## Finding the share of Si replaced by Cu that gives CoSi2 (fluorite) the lattice parameter a we want

We run VASP 6.6.1 with PBE on CoSi2 (fluorite) and change the share of Si replaced by Cu until the lattice parameter a lands on 5.427 Å, within 0.009 Å. Here the calculations cover 0, 12.5, 62.5, 87.5 and 100 % and no other settings.

The first run, at 87.5 %, gives 5.491 Å.

That lands above the target. To see which way to go, we run a second time at 100 % and get 5.533 Å.

Fitting a straight line to the last two results, we land at roughly 68 %. The closest setting is 62.5 %, and there we get 5.431 Å.

We are within the tolerance now, so we can stop. In total it takes three runs.